### Screening crystals that contain gallium for a target minimum direct gap

Which of 15 crystals that contain gallium has a minimum direct gap of 3.884 eV, within 0.100 eV? The minimum direct gap is calculated for one candidate at a time with PBE in Quantum ESPRESSO 7.5. With PBEsol, the crystal structures had been relaxed prior to the calculations reported here.

Already available for all candidates is the mean atomic mass, listed here.

| candidate | mean atomic mass (u) |
|---|---|
| Al4GaBN6 (Cm) | 23 |
| Al2GaInO6 (R3) | 33 |
| NbGaO4 (C2/m) | 38 |
| GaAlN2 (Pmn2_1) | 31 |
| Al2GaN3 (Cm) | 28 |
| GaBAs2 (P-4m2) | 58 |
| GaInC3N6 (R3c) | 28 |
| AlGa2As3 (Imm2) | 65 |
| AlGa2N3 (P3m1) | 35 |
| YGa4N5 (R-3m) | 44 |
| YSc3Ga3In2N9 (P31m) | 44 |
| Ga2B2PN3 (P3m1) | 29 |
| GaAlN2 (Cm) | 31 |
| AlGa2P3 (I-4m2) | 43 |
| Ga3InAsP3 (Cm) | 61 |

Since earlier results for crystals that contain gallium show a smaller minimum direct gap mostly where the mean atomic mass is higher, the candidates are chosen with this in mind.

For YSc3Ga3In2N9, the first candidate, the result is 2.066 eV.

Too low. Moving to a lower mean atomic mass, the next choice is Al4GaBN6 (23 u), which yields 3.891 eV.

With this crystal found, the search is complete after two runs.